Selecting among films with (010) faces that contain tellurium a crystal with a prescribed ionisation energy

From 13 films with (010) faces that contain tellurium, a crystal is to be identified whose ionisation energy is 4.4 eV, within 0.1 eV. The ionisation energy is obtained one candidate at a time from PBEsol calculations in the unnamed code. For each candidate, the mean nearest-neighbour distance has already been calculated. The values are as follows.

```json
[
  {"candidate": "Sc2Ge2Te4Se(010)", "crystal structure": "Cm", "film": "11.5 Å", "mean nearest-neighbour distance (Å)": 2.71},
  {"candidate": "K2BiSbTe4(010)", "crystal structure": "C2/m", "film": "11.2 Å", "mean nearest-neighbour distance (Å)": 3.10},
  {"candidate": "Ga10Hg5Te4Se6(010)", "crystal structure": "–", "film": "9 Å, Te at the surface", "mean nearest-neighbour distance (Å)": 2.59},
  {"candidate": "PdPtTe4(010)", "crystal structure": "P2_1/c", "film": "6.8 Å", "mean nearest-neighbour distance (Å)": 2.67},
  {"candidate": "Ga2In2Te5S(010)", "crystal structure": "Cm", "film": "4.2 Å", "mean nearest-neighbour distance (Å)": 2.55},
  {"candidate": "ZrInAgTe3(010)", "crystal structure": "P2_1/m", "film": "8.2 Å", "mean nearest-neighbour distance (Å)": 2.80},
  {"candidate": "Ag2SnTe2Se(010)", "crystal structure": "Cmc2_1", "film": "6.7 Å", "mean nearest-neighbour distance (Å)": 2.64},
  {"candidate": "ZnCd3HgTe5(010)", "crystal structure": "Cm", "film": "4.5 Å", "mean nearest-neighbour distance (Å)": 2.67},
  {"candidate": "ZnHg3Te2Se2(010)", "crystal structure": "Cm", "film": "10.9 Å", "mean nearest-neighbour distance (Å)": 2.57},
  {"candidate": "Sc2TeS2(010)", "crystal structure": "Immm", "film": "7.6 Å", "mean nearest-neighbour distance (Å)": 2.56},
  {"candidate": "Ge4Sn2Te3Se3(010)", "crystal structure": "Cm", "film": "6.3 Å", "mean nearest-neighbour distance (Å)": 2.64},
  {"candidate": "Sc2GeTe3Se(010)", "crystal structure": "Imm2", "film": "11.6 Å", "mean nearest-neighbour distance (Å)": 2.70},
  {"candidate": "Bi2Sb2Te5S(010)", "crystal structure": "Cm", "film": "4.3 Å", "mean nearest-neighbour distance (Å)": 2.71}
]
```

The choice is guided by earlier results for films with (010) faces that contain tellurium: where the mean nearest-neighbour distance is larger, the ionisation energy mostly takes a smaller value.

Starting with ZnHg3Te2Se2(010), the calculated ionisation energy is 5.1 eV. The result lies above the target. The next choice is therefore ZrInAgTe3(010), whose mean nearest-neighbour distance of 2.80 Å is larger. Its result is 5.0 eV. The value is too high. Taking K2BiSbTe4(010) next, whose mean nearest-neighbour distance is 3.10 Å and thus larger, gives 4.4 eV. This crystal is therefore the one sought, and the search ends.